The change in volume per atom of arsenic-doped crystals and a search for a chosen value

Suppose we want a crystal with a change in volume per atom of 3.8 %, give or take 0.2 %, among 15 arsenic-doped crystals. We calculate the change in volume per atom of the candidates one by one with PBEsol, using the unnamed plane-wave code. The table below lists the distance to the site's neighbours for each candidate, taken from earlier calculations.

```
candidate   crystal structure                      defect  mean distance to neighbours (Å)
ZnTe              zinc blende  As-doped, cell of 54 atoms                             2.81
AlSb              zinc blende  As-doped, cell of 54 atoms                             2.77
ThLaPt4Si4               Cmmm  As-doped, cell of 30 atoms                             2.77
SnO2                     Pbcn  As-doped, cell of 24 atoms                             2.29
Si5Ge6Pb                 P3m1  As-doped, cell of 36 atoms                             2.60
NbN                 NiAs type  As-doped, cell of 36 atoms                             2.39
UOs2Si2                I4/mmm  As-doped, cell of 40 atoms                             2.43
PdTe                NiAs type  As-doped, cell of 48 atoms                             2.68
Ca3GeO                  Pm-3m  As-doped, cell of 40 atoms                             3.33
Cu                        fcc  As-doped, cell of 27 atoms                             2.56
Ga7InP8                 I-4m2  As-doped, cell of 32 atoms                             2.44
Au                        fcc  As-doped, cell of 27 atoms                             2.89
Al2O3                    R-3c  As-doped, cell of 40 atoms                             2.09
InP                 rock salt  As-doped, cell of 54 atoms                             2.79
HgTe              zinc blende  As-doped, cell of 32 atoms                             2.81
```

For arsenic-doped crystals, earlier results show that the distance to the site's neighbours and the change in volume per atom mostly move in opposite directions, so that a larger distance to the site's neighbours goes with a smaller change in volume per atom. We used this trend to pick the next candidate.

Our first choice is As-doped InP, with a calculated change in volume per atom of 0.4 %. That lies below the target, so we move to As-doped NbN, which has a smaller distance to the site's neighbours of 2.39 Å. The calculation gives 3.7 %. This crystal is therefore the one we set out to find, with 3.8 % as the target, and no further candidates needed checking.